I ask which of 10 crystals of four elements has a density of 5.45 g/cm³, within 0.20 g/cm³, and calculate the density for one candidate at a time with PET-OMAD-S in UPET.

The mean atomic mass of each candidate is already known and is listed below.

| candidate | structure | mean atomic mass (u) |
|---|---|---|
| Ga3In2AsN6 | P3m1 | 50 |
| TaAl2BiO8 | P2 | 48 |
| Al2In2BN5 | I-4m2 | 36 |
| ScInCdC2 | P-4m2 | 59 |
| Ge4SnTe4Se | Cm | 100 |
| CaMgSi2O6 | R-3 | 22 |
| LaLuRu6Si4 | P6/mmm | 86 |
| WMoSi2Ge2 | Cmmm | 80 |
| Li4Zn3CdAs4 | P-43m | 53 |
| Sc4AlInN6 | Cm | 34 |

Among crystals of four elements, a higher mean atomic mass has mostly gone with a higher density in earlier results. I let this guide which candidate to try. A first calculation, for CaMgSi2O6, gives a density of 3.23 g/cm³. That is too low, so I turn to a crystal with a higher mean atomic mass: Ga3In2AsN6, whose mean atomic mass is 50 u. It gives 6.25 g/cm³. Drawing a straight line through the two latest results, I expect the target at a mean atomic mass of roughly 43 u. Among those left, TaAl2BiO8, at 48 u, is nearest, and I obtain 7.58 g/cm³. With TaAl2BiO8 the value moved the wrong way, which shows that mean atomic mass is not the only factor. I carry on. To bring the value down I take Sc4AlInN6, whose mean atomic mass of 34 u is lower. It yields 5.14 g/cm³. A linear estimate from the last two results places the target near a mean atomic mass of 36 u. The closest remaining candidate is Al2In2BN5 (36 u). It gives 5.38 g/cm³. This is the crystal I was looking for.